## The strain along [100] under uniaxial stress at which Zr2SiGeO8 (I-4) reaches a given mean nearest-neighbour distance

The runs below search for the strain along [100] under uniaxial stress that gives Zr2SiGeO8 (I-4) a mean nearest-neighbour distance of 1.8053 Å, allowing 0.0004 Å either way. They were done with PET-OMat-S in UPET. Calculations exist at -1.6, -0.8, 0, +0.8 and +1.6 %. Settings in between were not run.

The first setting tried is 0 %, and the result is 1.8012 Å.

So far the value is too low. It is known that stretching a crystal usually moves its atoms apart. This points to +1.6 % as the next setting, and the run there gives 1.8052 Å.

This meets the target of 1.8053 Å within the tolerance. The search took two runs in total.